The goal is the pressure that brings the basal-plane Drude plasma energy of WSi2 (I4/mmm) to 2.655 eV, within 0.005 eV. We calculate with PBE in Quantum ESPRESSO. Runs exist only at the following settings: 0, 2, 4, 6 and 8 GPa.

We start at 0 GPa and obtain 2.573 eV. The search opens at the extreme setting, and the result falls short of the target. Settings on one side are all that is left, and the next run, at 2 GPa, yields 2.602 eV. A linear estimate from the last two runs puts the target near 5.7 GPa. We run at 6 GPa, the closest setting available, and obtain 2.657 eV. That matches the target of 2.655 eV within the tolerance, and the search ends after three runs.